**Target formation energy: a search among crystals that contain gallium**

Which of these 13 crystals that contain gallium has a formation energy of −1.7307 eV/atom, to within 0.0600 eV/atom? We find out by calculating candidates one after another with LDA in CP2K.

Here is the volume per atom of each candidate, taken from earlier calculations:

```
candidate            volume per atom (Å³)
AlGa2As3 (I-4m2)                     22.3
Al2GaInO6 (Cm)                       10.6
Ga5AsP3N (R3m)                       18.5
Ga2AsP (R3m)                         20.9
GaIn3Se4 (P3m1)                      27.2
Sc2Al2GaN5 (Imm2)                    11.8
ScAl2GaN4 (P-42m)                    11.3
AlGaAg2Se4 (I-4)                     23.6
AlGa3P4 (Cm)                         19.8
AlGa3Sb4 (P3m1)                      27.9
GaSe (I4/mmm)                        19.5
Al2GaIn2N5 (R3m)                     12.4
AlGaIn2Sb3As (Amm2)                  29.2
```

Earlier results for crystals that contain gallium show that a larger volume per atom mostly goes with a higher formation energy. We use that to guide the choice.

We start with Al2GaInO6. Its formation energy is −2.5962 eV/atom. Too low. Next is Ga5AsP3N, whose volume per atom is larger at 18.5 Å³, and it gives −0.3115 eV/atom. A straight line through the last two results puts the target at a volume per atom of about 13.6 Å³. Of the crystals left, Al2GaIn2N5 comes nearest, at 12.4 Å³, and it gives −0.8456 eV/atom. Too high. Next is ScAl2GaN4, whose volume per atom is smaller at 11.3 Å³, and it gives −1.5083 eV/atom. Closing note on this search. The results so far, read together with the guiding rule, put the volume per atom of the wanted crystal between 10.6 Å³ and 11.3 Å³. Among the candidates not yet tried, none has a volume per atom in that range. Nearest so far: −1.5083 eV/atom, for ScAl2GaN4.